## Finding a match for a specified minimum direct gap among crystals that contain silicon

The goal was to identify which of 10 crystals that contain silicon has a minimum direct gap of 1.820 eV to within 0.100 eV. For this purpose, the minimum direct gap was calculated with PBEsol in VASP, one candidate after another. The following table gives, for each candidate, the volume per atom known from earlier calculations.

| candidate | structure | volume per atom (Å³) |
|---|---|---|
| ZrHf2SiO8 | P-4m2 | 10.441 |
| Zr2SiN4 | Imma | 11.691 |
| HfSi7C8 | P3m1 | 10.957 |
| SrCaSi | Pnma | 29.318 |
| HfSi2GeSn2N8 | Cm | 11.022 |
| ZnSi2SnO6 | C2/c | 13.401 |
| Li2HgSiTe4 | I-42m | 29.715 |
| CdSiP2 | P-4m2 | 20.986 |
| BeSiN2 | I-42d | 8.340 |
| Si5Sn | Imm2 | 22.075 |

Earlier results for crystals that contain silicon link a larger volume per atom to a smaller minimum direct gap in most cases, and this tendency served as a guide in choosing among them.

The search started with SrCaSi, whose minimum direct gap comes out as 0.349 eV. The value falls short of the target, and we therefore selected CdSiP2, whose volume per atom of 20.986 Å³ is smaller. Its calculation gives 0.469 eV. As the value lies below the target, the search continued with HfSi2GeSn2N8, which has a smaller volume per atom of 11.022 Å³ and gives 1.091 eV. This is below the target, so we turned to a crystal with a smaller volume per atom, namely ZrHf2SiO8 (10.441 Å³), which gives 1.844 eV. This candidate is accordingly the crystal in question, which brought the search to an end.